The task is to pick, from 14 crystals of space group P4/mmm, a crystal whose mean nearest-neighbour distance is 2.606 Å, within 0.030 Å. The mean nearest-neighbour distance is computed with PBE in VASP, one candidate after another. For each candidate, the known mean atomic mass is given in the following table.

```
candidate   mean atomic mass (u)
InPd2Sb                      112
MgCuPBr                       50
GaPt                         132
BaSn2PbO6                     68
Ba3Ti2NbO9                    50
BaZnCd2O4                     61
TiTaAg2                      111
BaSrZr2O6                     50
NiAgPt2                      139
ZrInCN                        58
WSO6                          39
Ba2FeNiO6                     49
GaCo2Sn                       77
BaMgCd2O4                     56
```

Among crystals of space group P4/mmm, the earlier results show a trend: a higher mean atomic mass mostly comes with a larger mean nearest-neighbour distance. This tells us where to look.

I started with BaZnCd2O4, whose mean nearest-neighbour distance comes out as 2.323 Å.

Since the result is too low, I moved to a crystal with a higher mean atomic mass, namely GaCo2Sn (77 u), which gives 2.589 Å.

With this result the crystal counts as a match for 2.606 Å, and no further candidates need to be checked.